Here the search runs over 10 crystals of space group R3m: the aim is a maximum zone-centre phonon frequency without LO shift of 617 cm⁻¹, within 20 cm⁻¹, and each candidate is calculated on its own with r2SCAN in the unnamed plane-wave code. The table that follows sets out the volume per atom for each candidate, taken from earlier calculations.

| candidate | volume per atom (Å³) |
|---|---|
| AlGa3InN5 | 12.0 |
| YSc2GaN4 | 11.7 |
| Lu2O3 | 14.2 |
| BaMgTi2O6 | 12.5 |
| BaCaTi2O6 | 12.3 |
| CsKNb2O6 | 14.1 |
| Sc3AlInN5 | 11.0 |
| Al2In3As5 | 26.1 |
| Ga5As3P2 | 21.7 |
| GeTe | 28.0 |

Earlier results for crystals of space group R3m show that those with a larger volume per atom mostly have a lower maximum zone-centre phonon frequency without LO shift, which helps to guide the choice.

We start with BaMgTi2O6, which gives 836 cm⁻¹.

Since the value is above the target, a crystal with a larger volume per atom comes next. Ga5As3P2, whose volume per atom is 21.7 Å³, yields 376 cm⁻¹.

The last result is too low. Going to a smaller volume per atom means Lu2O3, with 14.2 Å³, and its result is 605 cm⁻¹.

This crystal is the one the search set out to find.